Question for this entry: which of the 14 crystals that contain cadmium reaches an effective hole mass of 0.34 mₑ (within 0.04 mₑ)? Each candidate gets its own LAK calculation in VASP. All geometries come from an earlier relaxation with PBE. Earlier calculations give the following band gaps for the candidates:

| candidate | structure | band gap (eV) |
|---|---|---|
| Cd5Hg3SeS7 | R3m | 0.344 |
| Zn3Cd5SeS7 | R3m | 1.905 |
| Lu2CdS4 | spinel | 2.053 |
| MgZn6CdO8 | Cm | 1.407 |
| CdHgSb2S4Cl2 | Pmn2_1 | 1.909 |
| Be2CdHgSe4 | P3m1 | 1.277 |
| Be2CdHgTe4 | P3m1 | 1.202 |
| Cd4Te2SeS | P3m1 | 0.697 |
| Mg3Cd5SeS7 | R3m | 2.147 |
| CdPbTeSe | R3m | 0.582 |
| Mg2ZnCdO4 | R3m | 2.139 |
| Mg2Zn5CdTe8 | R3m | 1.636 |
| Cd3Sn3Se5S | P3m1 | 0.657 |
| Mg2Zn5CdS8 | R3m | 2.637 |

I go by a trend among crystals that contain cadmium: a larger band gap usually comes with a larger effective hole mass.

First run: Mg2Zn5CdS8, with an effective hole mass of 0.75 mₑ. To bring the value down I chose Mg2Zn5CdTe8, whose band gap of 1.636 eV is smaller. Its result is 0.42 mₑ. Linear estimate: band gap about 1.393 eV. Nearest remaining: MgZn6CdO8, 1.407 eV. Result: 0.68 mₑ. With MgZn6CdO8 the result got further from the target, so the band gap alone does not decide it. To bring the value down I chose Cd4Te2SeS, whose band gap of 0.697 eV is smaller. Its result is 0.32 mₑ. Close enough to 0.34 mₑ. This is the one.